This search examines 8 films with (11-20) faces for an ionisation energy of 6.6 eV, with a tolerance of 0.1 eV. Each candidate is calculated individually with HSE06+D3(BJ)-ATM, using the unnamed code. Structural relaxation was carried out beforehand with a different method, PBE.

Earlier calculations provide the band gap for every candidate, as given in the following table.

```
candidate         crystal structure    film  band gap (eV)
GaInSb2(11-20)                  R3m  11.4 Å            1.0
GaIn3As4(11-20)                 R3m   8.6 Å            1.4
Al3In2Sb5(11-20)                R3m   9.0 Å            1.4
Zn2SeS(11-20)                  P3m1   5.9 Å            3.4
InGaZnO4(11-20)                 R3m   8.4 Å            2.9
Mg3ZnO4(11-20)                 R-3m   4.5 Å            2.0
CdHgTeS(11-20)                  R3m   8.9 Å            1.7
LaY4N5(11-20)                  R-3m   7.0 Å            1.6
```

Since earlier results for films with (11-20) faces show a higher ionisation energy mostly where the band gap is larger, the candidates are chosen with this in view. Starting with LaY4N5(11-20), one obtains an ionisation energy of 3.1 eV. The value is below the target. A larger band gap is therefore sought, and Zn2SeS(11-20) (3.4 eV) is calculated next, giving 6.6 eV. It is thus the crystal that was sought, and the search ends here.